At which biaxial strain in the (11-20) plane does AlInO3 (R3c) reach a volume per atom of 10.296 Å³, within 0.030 Å³? We settle this with PET-MAD-S 1.6+D3(BJ) calculations done in UPET. The calculations can be done at 0, +1.5, +3 and +4.5 % and at no other settings.

Our first calculation was done at 0 %. It gives 10.085 Å³. Our current value was too low. Physics helps here: stretching a crystal usually gives it more volume. That fixes the side of the next setting, +1.5 %, and the run there gave 10.295 Å³. That meets the target of 10.296 Å³ within the tolerance, which ends the search after two runs.